Reaching a target lattice parameter a in CdS (rock salt) by varying the share of Cd replaced by Sb

Which share of Cd replaced by Sb gives CdS (rock salt) a lattice parameter a of 5.4801 Å, within 0.0040 Å? We find out by calculation with r2SCAN in VASP. Runs are available only at 0, 6.25, 12.5 and 25 %.

First run: at 12.5 %, the result is 5.5008 Å.

The value lies above the target. One point does not fix the direction. So we try 0 % next, which gives 5.4598 Å.

The last two runs define a straight line. That line hits the target at roughly 6.2 %. The run at 6.25 %, the nearest setting, gives 5.4802 Å.

This meets the target within the tolerance. The search took three runs.